# A search over the pressure for a chosen Drude plasma energy of Ag (fcc)

Using PBEsol in the unnamed code, we seek the pressure for which the Drude plasma energy of Ag (fcc) comes to 9.36 eV, allowing a tolerance of 0.02 eV. Only the settings 0, 5, 10, 15 and 20 GPa were available for the calculations, and any answer must be drawn from them.

The search opens with a run at 0 GPa, which gives 9.21 eV. With the first run at a limit of the range and its value too low, the search could move in one direction only. It turned next to 10 GPa, and the result was 9.48 eV. The straight line through the two latest points crosses the target at about 5.6 GPa, and the nearest available setting, 5 GPa, yields 9.35 eV. The result falls within the tolerance, which ends the search after three runs.

The following table summarizes each of the runs described above, listed in the order they were made.

```
pressure (GPa)  Drude plasma energy (eV)
0                                   9.21
10                                  9.48
5                                   9.35
```